The strain along [001] under uniaxial stress is varied until the uniaxial stress of Ca3Al2N4 (C2/c) equals 1.211 GPa to within 0.300 GPa. Each run is a calculation with PET-OMat-S in UPET. Calculations are available only at the following settings: -2, -1, +1 and +2 %.

An initial calculation at -2 % yields -2.947 GPa. With the value too low, the relation that more stretching needs more tensile stress determines the side on which to continue. The run at +1 % returns 1.393 GPa. The result matches the target within the tolerance, and the workflow stops after two runs.